**How to search crystals that contain iodine for a target band gap**

Our goal is a crystal with a band gap of 3.9 eV, within 0.1 eV, chosen from 11 crystals that contain iodine. The calculations use PBEsol in VASP 6.6.1, and we run them for one candidate at a time. The following table gives one value per candidate: its volume per atom, as found in earlier calculations.

\begin{tabular}{lr}
\hline
candidate & volume per atom (Å³) \\
\hline
AgI (wurtzite) & 33.5 \\
ZrPbI6 (Fm-3m) & 53.6 \\
CaAgI (P4/nmm) & 29.0 \\
CuAgI2 (I-42d) & 29.6 \\
MgI (wurtzite) & 33.9 \\
ScGaI6 (P-1) & 40.2 \\
AgI2 (P-4m2) & 34.0 \\
CsI (Pm) & 47.6 \\
Na2I (antifluorite) & 39.8 \\
Cs2IBr (R-3m) & 51.0 \\
NaI (P6\_3/mmc) & 40.4 \\
\hline
\end{tabular}

Among crystals that contain iodine, a larger volume per atom mostly goes together with a larger band gap, as earlier results show. This gives us a useful hint for choosing the next candidate. We start with CaAgI, whose band gap comes out as 0.0 eV. Since the value is too low, a crystal with a larger volume per atom is chosen next. This is Cs2IBr, with 51.0 Å³, and it gives 3.9 eV. That is within the tolerance, which means we have found the crystal we wanted.